The task is to find, among 10 films that contain arsenic, one with an ionisation energy of 4.994 eV ± 0.020 eV. The candidates are calculated one after another with PBEsol+D3(BJ) in SIESTA. Structural relaxation preceded the calculations and was done with PBE. The band gap of each candidate is known from earlier calculations and is listed below.

```
candidate	crystal structure	film	band gap (eV)
MgSnAs2(110)	I-42d	8.7 Å	0.860
Ga3Sb2As(010)	Imm2	6.4 Å	0.206
AlAs(110)	zinc blende	8.1 Å	1.139
Al3Ga2Sb4As(11-20)	R3m	8.7 Å	0.791
AlInAs2(11-20)	R3m	4.2 Å	1.805
B2SbAs(11-20)	P3m1	7.1 Å	0.821
Al3GaAs3P(010)	Cm	4.0 Å	1.943
GaIn2SbAs2(010)	Imm2	6.5 Å	0.320
GaInAsP(11-20)	R3m	12.4 Å	1.027
In5As2P3(11-20)	R3m	8.6 Å	1.139
```

Earlier results for films that contain arsenic show that those with a larger band gap mostly have a higher ionisation energy. This guides the choice of candidates.

The calculation for Al3Ga2Sb4As(11-20), the first candidate, gives an ionisation energy of 4.727 eV. Since the value falls short of the target, we turn to a crystal with a larger band gap, AlAs(110) (1.139 eV). Its result is 5.319 eV. Linear estimate from the last two results: the target should lie at a band gap near 0.948 eV. The closest remaining candidate is GaInAsP(11-20), with 1.027 eV. Its result is 4.995 eV. This crystal is the one sought, and the search ends.